# Tuning the lattice parameter a of NaCoF4 (Cmmm) through the share of F replaced by O

The lattice parameter a of NaCoF4 (Cmmm) should come to 6.8507 Å, within 0.0040 Å. Runs with PBEsol in VASP search for the share of F replaced by O that gives it. Calculations can be done at 0, 6.25, 12.5 and 25 % and at no other settings.

The search starts at 12.5 %, which gives 6.8277 Å. The result is too low. To find the direction, a second run is made at 6.25 %, which gives 6.8510 Å. This meets the target of 6.8507 Å within tolerance, and no further runs are needed.